We seek the strain along [001] under uniaxial stress at which MgO (rock salt) has a minimum direct gap of 4.50 eV. A deviation of 0.01 eV is accepted. The minimum direct gap is calculated with PBEsol, using Quantum ESPRESSO. Runs are possible at -2, -1, 0, +1 and +2 %, and at no other setting.

The search starts at -2 %, which gives 4.71 eV. The value from the first run is too high. That run used the outermost setting, so nothing lies further in that direction. We therefore turn to -1 %, and obtain 4.68 eV.

The last step went the right way, but not far enough. The next run is at +1 %, further on. It gives 4.57 eV. A linear estimate from the last two results points to about +2.3 %. We take the closest setting, +2 %, and obtain 4.50 eV. The target of 4.50 eV is thus met. The search required four runs.